Here the pressure is varied until the calculated mean nearest-neighbour distance of HgTe (zinc blende) lies within 0.0060 Å of 2.7834 Å. All runs use optB88-vdW in SIESTA. Runs are possible only at the following settings: 0, 2, 4 and 8 GPa.

Starting at 2 GPa, the workflow obtains 2.8017 Å.

The latest result is too high. The next setting is taken from the side indicated by the fact that pressure usually brings the atoms closer together, so the search proceeds to 8 GPa, where the value is 2.7231 Å.

Drawing a straight line through the two most recent results puts the target near 3.4 GPa, so the next run uses the closest available setting, 4 GPa, and obtains 2.7713 Å.

The settings 2 GPa and 4 GPa are neighbours among those available, and the target of 2.7834 Å lies between their results, yet neither result falls within the tolerance. The closest is 4 GPa, with 2.7713 Å. A straight line between the two results reaches the target at about 3.2 GPa.